### Search among crystals that contain bismuth for a set effective electron mass

Among 15 crystals that contain bismuth, one with an effective electron mass of 0.232 mₑ (tolerance 0.030 mₑ) is sought. The effective electron mass is calculated candidate by candidate using r2SCAN in VASP 6.6.1.

The candidates and their minimum direct gap, taken from earlier calculations, are shown below.

| candidate | structure | minimum direct gap (eV) |
|---|---|---|
| Li7BiO6 | R3 | 2.793 |
| KTi2BiO6 | P4/mmm | 2.600 |
| AlBiO3 | I4/mcm | 2.179 |
| KMgBiH6 | P3m1 | 3.286 |
| Sn2Bi2O7 | Fd-3m | 3.479 |
| La2AlBiO6 | C2/m | 3.368 |
| Mg2Bi2O7 | C2/m | 1.055 |
| NbBiO4 | Cmmm | 1.676 |
| TiPbBi2O6 | R3 | 2.617 |
| Li2NbBiO6 | Fm-3m | 1.456 |
| NaZr2BiO6 | P4mm | 3.313 |
| LiMoBiO6 | Imma | 1.939 |
| LiBiO3 | R3c | 1.155 |
| KTi2BiO6 | Fm-3m | 2.135 |
| K5Sr2Bi3 | I4/mmm | 0.430 |

For crystals that contain bismuth, previous results suggest that the effective electron mass is mostly larger when the minimum direct gap is larger, and the candidates are chosen with this in mind.

Starting with Li2NbBiO6, the result is 0.272 mₑ. This is too high, so a crystal with a smaller minimum direct gap is tried next: LiBiO3, whose minimum direct gap is 1.155 eV. It gives 0.491 mₑ. LiBiO3 goes against the expected trend, moving the result away from the target. Other factors besides the minimum direct gap must matter. As the result is too high, the search moves to a smaller minimum direct gap, choosing K5Sr2Bi3 (0.430 eV). This gives 0.133 mₑ. Since this lies below the target, the next candidate is Mg2Bi2O7, with a larger minimum direct gap of 1.055 eV. It gives 0.242 mₑ. This crystal is therefore the one that was looked for, and no further candidates need checking.